# Selecting one of the crystals of space group C2 by its minimum direct gap

The question is which of 11 crystals of space group C2 reaches a minimum direct gap of 4.5 eV to within 0.2 eV. Candidates are calculated one after another with revPBE in GPAW. Geometries were taken from a prior relaxation with PBEsol.

Below is the known mean atomic mass of every candidate.

\begin{tabular}{lr}
\hline
candidate & mean atomic mass (u) \\
\hline
LiAsP3HO10 & 20.99 \\
SiO2 & 20.03 \\
Hf3Si3N8 & 52.27 \\
Zr3Si3N8 & 33.57 \\
ZnHg2Te3 & 141.56 \\
Li2TaNbO6 & 38.37 \\
LiTaP3HO10 & 27.61 \\
V2AlGaSe8 & 69.20 \\
Sc2Cu2SeS3 & 49.02 \\
TaNbAl2S8 & 48.69 \\
Si3Ge3N8 & 29.59 \\
\hline
\end{tabular}

Earlier results for crystals of space group C2 show that those with a higher mean atomic mass mostly have a smaller minimum direct gap. This guides the choice of candidates.

LiTaP3HO10 is calculated first, giving a minimum direct gap of 0.4 eV. Too low. Moving to a lower mean atomic mass, the search takes SiO2, whose mean atomic mass is 20.03 u, and obtains 6.6 eV. Estimate (straight line through the last two results): mean atomic mass about 22.60 u. Nearest remaining: LiAsP3HO10 (20.99 u). Result: 4.4 eV. This crystal meets the target of 4.5 eV, which concludes the search after three runs.